# Matching a wanted maximum atomic spin moment within a set of crystals of space group Pmm2

Which of 9 crystals of space group Pmm2 has a maximum atomic spin moment of 0.71 μB, within 0.10 μB? The maximum atomic spin moment is calculated for one candidate at a time with LDA in VASP 6.6.1. Prior to these calculations, all structures were relaxed using PBE.

Earlier calculations provide the density of states near the Fermi level for every candidate, as given in the following table.

```
candidate  DOS within 0.2 eV of the Fermi level (states/eV per atom)
TiHClO                                                         0.575
Zr3Hf4Mn                                                       1.064
MnCoNiPd                                                       1.060
CoNiSi2                                                        0.483
TiCo3Ni3W                                                      0.663
MnCo2Ni                                                        1.665
Fe3Co5                                                         1.046
MnCoCuPd                                                       0.958
MnCoPdPt                                                       1.103
```

Earlier results for crystals of space group Pmm2 show that those with a higher density of states near the Fermi level mostly also have a larger maximum atomic spin moment. This relation guides the choice of the next candidate.

The first result, for Fe3Co5, is 2.63 μB. Since the value exceeds the target, the next candidate has a lower density of states near the Fermi level. This is TiHClO (0.575 states/eV per atom), which yields 0.76 μB. With this result inside the tolerance, the crystal is identified and the search stops.